Using r2SCAN in VASP 6.6.1, I searched for the biaxial strain in the (001) plane at which Ni2SiGe (P2_1/m) has a strain normal to the plane of 0.985 %, to within 0.200 %. The available runs cover -2, -1, +1 and +2 % and nothing in between.

At +1 % the result is −0.953 %. At this point the value was too low, and it is known that a crystal that is stretched in a plane usually gets thinner across it. Following that, I tried −2 %, which gave 2.083 %.

From a straight line through the last two runs I expect the target near −0.9 %, so I go to −1 %, the closest available. The result is 0.972 %. This lies close enough to the target of 0.985 %, and I stopped after three runs.